The 15 crystals of space group R3m are searched for a mean nearest-neighbour distance of 2.66 Å, within 0.03 Å, by calculating one candidate at a time with RPBE in SIESTA. Already known for all candidates is the mean atomic mass:

<table>
<tr><th>candidate</th><th>mean atomic mass (u)</th></tr>
<tr><td>GaIn3P4</td><td>67.3</td></tr>
<tr><td>AlInP2</td><td>50.9</td></tr>
<tr><td>GePbC2</td><td>76.0</td></tr>
<tr><td>ZnHgSeS</td><td>94.3</td></tr>
<tr><td>Cd2TeS</td><td>96.1</td></tr>
<tr><td>InB6Sb7</td><td>73.7</td></tr>
<tr><td>Al8As5P3</td><td>42.7</td></tr>
<tr><td>MgHfZn3O6</td><td>45.0</td></tr>
<tr><td>Ga3InP4</td><td>56.0</td></tr>
<tr><td>Al5As3P2</td><td>42.2</td></tr>
<tr><td>MgSnAs2</td><td>73.2</td></tr>
<tr><td>GeSn6Pb9</td><td>165.6</td></tr>
<tr><td>GaAlAs2</td><td>61.6</td></tr>
<tr><td>AlGaO3</td><td>28.9</td></tr>
<tr><td>AlGa3Sb4</td><td>90.4</td></tr>
</table>

In earlier results for crystals of space group R3m, the mean nearest-neighbour distance is mostly larger where the mean atomic mass is higher. Candidates are chosen accordingly.

1. For Ga3InP4, the first candidate, the mean nearest-neighbour distance is 2.44 Å.
2. Since the value is too low, the search moves to a higher mean atomic mass: GePbC2 (76.0 u), giving 1.89 Å.
3. The result for GePbC2 moved away from the target, against the rule of thumb, so mean atomic mass is not all that counts. The search goes on. To bring the value up, GeSn6Pb9 with a higher mean atomic mass (165.6 u) is calculated next: 2.97 Å.
4. Since the value is too high, the search moves to a lower mean atomic mass: Cd2TeS (96.1 u), giving 2.68 Å.

This crystal meets the target 2.66 Å within the tolerance and ends the search after four runs.